Calculations with PBE0@PBE in GPAW are used to identify which of 11 crystals of space group P3m1 that contain phosphorus reaches a minimum direct gap of 2.243 eV, within 0.050 eV, by taking the candidates one at a time. Before these calculations, the crystal structures had been relaxed with a different method, namely PBEsol.

The mean atomic mass is already known for every candidate, and the table below lists it.

| candidate | mean atomic mass (u) |
|---|---|
| Al4Ga4AsP7 | 42.41 |
| Al2AsP | 39.96 |
| AlTlAsP | 84.31 |
| YGaP2 | 55.14 |
| AlBP2 | 24.93 |
| GaBPN | 31.38 |
| MgZn2AsP | 52.19 |
| Al3AsP2 | 36.30 |
| AlGa2In3P6 | 58.06 |
| AlInP2 | 50.94 |
| Ga3InP4 | 55.99 |

Among crystals of space group P3m1 that contain phosphorus, a higher mean atomic mass has mostly gone together with a smaller minimum direct gap in earlier results, and the search uses this to decide which candidate to try. Our first calculation is for AlBP2, and it returns a minimum direct gap of 2.777 eV. Since the value lies above the target, we turn to a crystal with a higher mean atomic mass, namely Al3AsP2 with 36.30 u, and obtain 3.935 eV. Al3AsP2 brings the value further from the target, contrary to the guide. The mean atomic mass is therefore not all that counts, and the search continues. Because the last value is too high, the next candidate should have a higher mean atomic mass. AlTlAsP, at 84.31 u, is chosen and yields 1.344 eV. That result is too low, so a crystal with a lower mean atomic mass comes next: AlGa2In3P6, whose mean atomic mass is 58.06 u. It gives 2.232 eV. This is within the tolerance around the target of 2.243 eV, so the crystal sought has been found.